Among 15 crystals that contain aluminium, one is to be found whose effective hole mass equals 0.44 mₑ within a tolerance of 0.02 mₑ. The candidates are calculated one after another, with LDA in SIESTA. Earlier calculations provide the band gap for every candidate, as given in the following table.

\begin{tabular}{lrr}
\hline
candidate & structure & band gap (eV) \\
\hline
AlGaSbAs & I2\_12\_12\_1 & 0.7 \\
ZnAlPS & R3m & 2.1 \\
AlInS3 & R32 & 1.4 \\
Al2CuAsS2 & I-4m2 & 1.0 \\
AlIn3N4 & P3m1 & 0.4 \\
Al5Ga2Sb2As5 & R3m & 0.3 \\
GaAlAs2 & R3m & 0.9 \\
Al2SeS & R3m & 1.1 \\
Al2GaN3 & P3m1 & 3.3 \\
AlAuS2 & I-42d & 1.0 \\
ZnAlCdAgS4 & I-4 & 1.7 \\
Nb3Al2GaN8 & Pm & 0.4 \\
NaAlS2 & I-42d & 3.6 \\
AlIn3Se4 & Cm & 0.5 \\
AlGaSbP & Pm & 0.4 \\
\hline
\end{tabular}

The selection is guided by earlier results for crystals that contain aluminium, in which a larger band gap mostly accompanies a larger effective hole mass. For AlGaSbAs, taken first, the effective hole mass comes out as 0.13 mₑ. The value lies below the target. A candidate with a larger band gap is therefore needed, and ZnAlCdAgS4, with 1.7 eV, is calculated, giving 0.50 mₑ. A straight-line estimate gives a band gap of approximately 1.5 eV for the target. Of the candidates left, AlInS3 lies nearest, at 1.4 eV, and a value of 0.64 mₑ is found. For AlInS3, the value departs from the target instead of approaching it, which shows that the band gap is not the only factor. The search goes on. Since the result exceeds the target, the next candidate should have a smaller band gap. GaAlAs2 is chosen (0.9 eV), and 0.14 mₑ is obtained. If the last two results are joined by a straight line, the target corresponds to a band gap of roughly 1.2 eV. Among those not yet calculated, Al2SeS (1.1 eV) is nearest, and the result is 0.45 mₑ. This crystal meets the target within the tolerance, and no further candidates are examined after five runs.